### Dependence of the band gap of WMoS4 (Pm) on the biaxial strain in the (001) plane

A search was made for the biaxial strain in the (001) plane at which the band gap of WMoS4 (Pm) equals 0.796 eV to within 0.008 eV, using PBE+D3(BJ) as implemented in GPAW. Only the settings 0, +0.75, +1.5 and +2.25 % can be examined, as the runs are restricted to these values.

At 0 %, the initial run yields 0.820 eV.

With the first run placed at one end of the range of settings and its result too high, the remaining candidates all lay on one side, and the following run, at +0.75 %, gave 0.782 eV. No available setting meets the target of 0.796 eV within the tolerance. It falls between the results of the adjacent settings 0 % and +0.75 %, of which +0.75 % comes closest with 0.782 eV. Linear interpolation between them places the target at roughly +0.47 %.